The volume per atom of LaAlO3 (cubic perovskite) should come to 11.298 Å³, within 0.020 Å³. Calculations in SIESTA with PBE show at which biaxial strain in the (001) plane this happens. Runs are possible only at -1, 0, +1 and +2 %.

A run at 0 % opens the search with 11.160 Å³. Because stretching a crystal usually gives it more volume, a value that is too low calls for a step toward +1 %. That run yields 11.302 Å³.

The result is close enough to the target of 11.298 Å³. The search stops here. To reach 11.298 Å³ exactly, interpolation suggests a setting of about +0.97 %.